Finding a target effective electron mass among crystals that contain silicon

We calculate the effective electron mass of 12 crystals that contain silicon one after another, with r2SCAN in VASP, until one lands within 0.030 mₑ of 0.250 mₑ.

The table lists the band gap of every candidate, taken from earlier calculations.

| candidate | band gap (eV) |
|---|---|
| MgCuAgSiS4 (I-4) | 1.9 |
| SiSnPb2As4 (I-4) | 0.3 |
| HfTi2SiO8 (Pmmm) | 1.7 |
| Be2SiGeP4 (I-4) | 1.1 |
| Cs2SiCl3F3 (Fmm2) | 5.3 |
| Li2SiN2 (I4/mmm) | 1.2 |
| Ag2HgSiSe3O (Cm) | 0.4 |
| SnSiO4 (P6_3) | 3.8 |
| Sr2Si (Pnma) | 0.6 |
| Hf2SiSnO8 (Pmmm) | 2.6 |
| K3SiCl7 (P4/mbm) | 3.9 |
| Y2SiSnO7 (Cm) | 4.4 |

Earlier results for crystals that contain silicon show a trend: the band gaps and effective electron masses mostly rise together. This trend steers the choice of the next candidate.

The candidate Hf2SiSnO8 goes first and gives 0.480 mₑ. The result exceeds the target. We move to a smaller band gap and pick Li2SiN2 (1.2 eV), which gives 0.381 mₑ. Since the value is too high, we choose Ag2HgSiSe3O, whose band gap is smaller at 0.4 eV. Its result is 0.173 mₑ. The last two results, joined by a straight line, call for a band gap near 0.7 eV. Among the candidates left, Sr2Si at 0.6 eV comes nearest and gives 0.250 mₑ. This crystal meets the target of 0.250 mₑ. The search ends after four runs.